At what pressure does the minimum direct gap of GeO2 (rutile) reach 1.827 eV, to within 0.030 eV? We answer this with calculations using PBE+D3 in CP2K 2026.2. The atomic positions and cell shapes come from an earlier relaxation with PBEsol. We can carry out runs at 0, 4, 8 and 12 GPa and at no other settings.

Our first calculation is made at 0 GPa. It gives 1.422 eV. An extreme setting was used first, and it produced a value below what we want. The search can only go one way from there. The next run, with 8 GPa, gives 1.808 eV. That is close enough to the target of 1.827 eV, so we stop.